**Dependence of the surface energy of Si2GeC (P3m1) on thickness of a film with (11-20) faces**

This section determines the thickness of a film with (11-20) faces at which the surface energy of Si2GeC (P3m1) reaches 0.25 J/m², within 0.02 J/m², using PBEsol calculations in GPAW. Calculations are available only at the settings 5.1, 6.8, 8.5 and 10.3 Å.

The opening run is made at 5.1 Å and gives 0.72 J/m². The value from the first run, made at the end of the available range, is too high. The search accordingly moves to the settings that remain on one side, beginning with 8.5 Å, which gives 0.37 J/m². The direction was correct but the change too small. A run further on, at 10.3 Å, yields 0.24 J/m². This value lies within the tolerance of the target, so the search stops here.

The following table gives all runs in the order in which they were carried out.

| thickness (Å) | surface energy (J/m²) |
|---|---|
| 5.1 | 0.72 |
| 8.5 | 0.37 |
| 10.3 | 0.24 |